## The surface energy of films with (11-20) faces and a search for a target value

Using LAMMPS with EAM, the surface energy is calculated for one candidate at a time, to find which of 14 films with (11-20) faces has a value of 1.1 J/m², within 0.1 J/m². The table below lists the mean nearest-neighbour distance of each candidate, taken from earlier calculations.

| candidate | crystal structure | film | mean nearest-neighbour distance (Å) |
|---|---|---|---|
| AlCuAg2(11-20) | P3m1 | 8.5 Å | 2.66 |
| FeNiCu(11-20) | P3m1 | 3.7 Å | 2.46 |
| FeCoPt(11-20) | P3m1 | 5.3 Å | 2.49 |
| Al2Cu(11-20) | CdI2 type | 5.7 Å | 2.52 |
| FeNi(11-20) | WC type | 7.5 Å | 2.43 |
| CoCu2Ag(11-20) | P-6m2 | 3.9 Å | 2.51 |
| Co2Ni2Pt(11-20) | R3m | 6.4 Å | 2.48 |
| FeCo(11-20) | R-3m | 6.4 Å | 2.47 |
| Cu4Ag3Pt(11-20) | R3m | 5.4 Å | 2.57 |
| AlCuAg(11-20) | P3m1 | 4.2 Å | 2.61 |
| FePd(11-20) | R-3m | 4.0 Å | 2.55 |
| Ag(11-20) | R-3m | 8.6 Å | 2.81 |
| Cu(11-20) | hcp | 5.1 Å | 2.51 |
| Ni2Pd(11-20) | P-3m1 | 3.9 Å | 2.48 |

Earlier results for films with (11-20) faces show that those with a larger mean nearest-neighbour distance mostly have a lower value of the surface energy. This was used to guide the choice of candidates.

For the first candidate, AlCuAg(11-20), the calculated surface energy is 1.3 J/m². The result lies above the target, so AlCuAg2(11-20) is tried next, as its mean nearest-neighbour distance is larger (2.66 Å). It gives 1.2 J/m². The result is within the tolerance, which means this crystal is the answer, found after two runs.